**Finding a crystal with a set surface energy among films with (0001) faces**

This part of the report searches 11 films with (0001) faces for one with a surface energy of 2.2 J/m², within 0.1 J/m², and the surface energy of each candidate is calculated in turn with PBE in GPAW.

The table below gives the mean nearest-neighbour distance for each candidate, taken from earlier calculations.

```
candidate     crystal structure    film  mean nearest-neighbour distance (Å)
SiO2(0001)               P3_221   9.2 Å                                1.608
Rb3Bi(0001)            P6_3/mmc   5.8 Å                                3.868
Ge3N4(0001)              P6_3/m   6.2 Å                                1.811
Co(0001)               P6_3/mmc   6.1 Å                                2.454
Al3Pt2(0001)              P-3m1  10.5 Å                                2.561
Ti3Se4(0001)             P6_3/m   7.1 Å                                2.477
In2S3(0001)                R-3c  11.9 Å                                2.584
Li3Ga2(0001)               R-3m   9.2 Å                                2.617
Ru(0001)                    hcp   8.5 Å                                2.597
Cu(0001)                    hcp  10.6 Å                                2.563
Li5Sn2(0001)               R-3m  13.2 Å                                2.810
```

Since earlier results for films with (0001) faces show that a larger mean nearest-neighbour distance generally comes with a lower surface energy, this was used as a guide in the search.

The search begins with Al3Pt2(0001), for which the calculation gives 1.4 J/m².

Since the result is too low, I chose a crystal with a smaller mean nearest-neighbour distance next, namely Ge3N4(0001) (1.811 Å), and it gives 1.9 J/m².

The value is below the target, so the search moves to a candidate with a smaller mean nearest-neighbour distance. This is SiO2(0001), whose mean nearest-neighbour distance is 1.608 Å, and it gives 2.2 J/m².

This is close enough to the target of 2.2 J/m², so this crystal is the one that was sought, found after three runs.